Question: at which biaxial strain in the (100) plane does the in-plane stress of ZnHgTeSe (Pmm2) come to −0.8 GPa, within 0.1 GPa? I answer it with PBE+D3 calculations in GPAW. My choice is limited to -1, -0.5, +0.5 and +1 %.

At −0.5 % the result is −0.4 GPa.

So far the result is too high. I know that more stretching needs more tensile stress. That points to −1 %, and there I got −0.8 GPa. This is close enough to −0.8 GPa. The search ends after two runs.